At which pressure does the lattice parameter a of LiMg (CsCl type) reach 3.25 Å, within 0.01 Å? This is answered with PBE calculations in ABINIT. Possible runs are restricted to the settings 0, 1.5, 3 and 6 GPa.

Starting at 0 GPa, the value comes out as 3.43 Å. Current value: too high. Because pressure usually shortens the lattice parameters, the search moves toward 3 GPa. Result: 3.32 Å. A linear estimate through the two latest runs points to about 4.9 GPa. Taking the nearest setting, 6 GPa, we obtain 3.25 Å. With this, the target 3.25 Å is met within the tolerance. The search is complete.